Which crystal has an effective hole mass of 1.395 mₑ, within 0.050 mₑ? There are 12 crystals of four elements to choose from. We calculate the effective hole mass for one at a time, with PW91 in SIESTA 5.4.2. Start with what is known. Earlier calculations give the following band gaps for the candidates.

\begin{tabular}{lr}
\hline
candidate & band gap (eV) \\
\hline
MgZn3Cd2O6 (Cm) & 0.7 \\
Sr4GeTe4Se (R3m) & 1.1 \\
Al6SbAs2P3 (P3m1) & 0.4 \\
Al4Ga3As2P5 (R3m) & 1.0 \\
Al2GaSb2As (Pm) & 0.3 \\
Cs3CdPb2F9 (P-3m1) & 3.8 \\
Cs2CaHgF6 (Fm-3m) & 3.7 \\
Li2ZrNiO4 (C2/m) & 1.3 \\
Al2In3BN6 (P31m) & 0.8 \\
La4Se3S2O2 (Amm2) & 1.0 \\
Y2BeAs2Te (P-6m2) & 0.9 \\
Al4Ga2As5P (Cm) & 1.1 \\
\hline
\end{tabular}

Among crystals of four elements, a larger band gap mostly goes with a larger effective hole mass. This is known from earlier results, and it guides our choice.

For Al4Ga2As5P, the first candidate, we get 0.232 mₑ. Too low. We move to a larger band gap and choose Cs2CaHgF6 (3.7 eV). This gives 1.642 mₑ. Too high. We move to a smaller band gap and choose Li2ZrNiO4 (1.3 eV). This gives 1.390 mₑ. This crystal is the one we were looking for.